To find a crystal with a volume per atom of 11.79 Å³ (tolerance 0.40 Å³) among 9 crystals of space group R-3m, we calculated candidates individually with HSE06 in the unnamed code.

The mean atomic mass of each candidate is already known and listed below.

| candidate | mean atomic mass (u) |
|---|---|
| Pb5Te3Se2 | 157.67 |
| InAuSe2 | 117.43 |
| ScAgO2 | 46.21 |
| Hf3N2 | 112.70 |
| MgCN2 | 16.08 |
| Ga4C3 | 44.99 |
| SrNiF6 | 32.54 |
| CaZrN2 | 39.83 |
| Hf2AlN | 99.49 |

Guided by earlier results for crystals of space group R-3m, candidates were chosen on the basis that a higher mean atomic mass mostly goes with a larger volume per atom among them.

With Pb5Te3Se2 as the first candidate, the volume per atom is 32.42 Å³. Being too high, the value calls for a lower mean atomic mass. For MgCN2, with 16.08 u, the result is 10.91 Å³. From the last two results, a straight line meets the target at a mean atomic mass of roughly 21.87 u. Among those left, SrNiF6 is nearest with 32.54 u, and its result is 12.39 Å³. With the results in hand and the search rule applied, the wanted crystal is expected to have a mean atomic mass between 16.08 u and 32.54 u. Among the candidates not yet tried, none lies in that range, and the search therefore ends here. The closest value was found for SrNiF6, namely 12.39 Å³.